Finding the strain along [0001] under uniaxial stress that gives Si7GeSnC7 (P3m1) the mean nearest-neighbour distance we want

Our task is to find the strain along [0001] under uniaxial stress at which Si7GeSnC7 (P3m1) has a mean nearest-neighbour distance of 1.976 Å, within 0.001 Å. We shall do this by running GFN1-xTB calculations in tblite. Runs are possible at -1, -0.5, 0, +0.5 and +1 %, and at no other settings in between or beyond these.

Starting at 0 %, we obtain 1.969 Å. At the moment the value is too low. It helps to recall that stretching a crystal usually moves its atoms apart. Following this, we choose +1 %, and the result is 1.976 Å. The result is close enough to the target value of 1.976 Å, so no further runs are needed.